### Target strain normal to the plane for Sr2NCl (R-3m): a search over biaxial strain in the (0001) plane

The question addressed is which biaxial strain in the (0001) plane gives Sr2NCl (R-3m) a strain normal to the plane of 1.3 % to within 0.1 %. The answer comes from a series of PBEsol calculations in VASP 6.6.1. The available settings are -2, -1, +1 and +2 %, and runs at any other setting are not possible.

At +1 %, the starting point, the result is -0.6 %.

It is known that a crystal that is stretched in a plane usually gets thinner across it. With the value so far too low, the workflow continues on the side this indicates and calculates -1 %, which yields 0.6 %.

From the last two points, a linear estimate places the target at roughly -2.2 %. The run at -2 %, the closest setting on offer, returns 1.3 %.

With this, the target of 1.3 % is met within the tolerance, and no further runs are needed.